We seek, among 11 crystals of space group Pna2_1, a crystal whose minimum direct gap is 10.39 eV, to within 0.20 eV. Candidates are calculated one after another with HSE06@PBE in GPAW 26.7.0. The structures used here come from an earlier relaxation with PBE.

The following table gives the known mean atomic mass of each candidate.

```
candidate  mean atomic mass (u)
GeO2                       34.9
CdAs2                      87.4
MgSiSb2                    74.0
MgSiP2                     28.6
LiP5                       27.0
CO2                        14.7
MgSiAs2                    50.6
LiGaO2                     27.2
InAlN2                     42.5
Al2O3                      20.4
MgSiN2                     20.1
```

Among crystals of space group Pna2_1, a higher mean atomic mass has in earlier results mostly gone together with a smaller minimum direct gap. The search draws on this tendency. The search starts with LiP5. The result is 2.06 eV. The result falls short of the target. We therefore turn to CO2, whose mean atomic mass of 14.7 u is lower. Its value is 10.35 eV. The result falls within the tolerance around the target. This crystal is therefore the one looked for, found after two runs.